We searched for the biaxial strain in the (001) plane that gave AlInAg2Te4 (I-4) a strain normal to the plane of -1.02 %, within 0.20 %. The calculations used PBE in GPAW. Runs were possible only at -1.6, -0.8, +0.8 and +1.6 %.

The search began at -1.6 %, which gave 2.11 %.

The current value was too high. The next step followed from the fact that a crystal that is stretched in a plane usually gets thinner across it. We chose -0.8 %. It gave 1.07 %.

The linear estimate from the last two runs was about +0.81 %. The nearest setting we could use was +0.8 %. There the value was -1.03 %.

This was within the tolerance. The search stopped.

All runs described above are collected here, in the order in which they were done.

| strain (%) | normal strain (%) |
|---|---|
| -1.6 | 2.11 |
| -0.8 | 1.07 |
| 0.8 | -1.03 |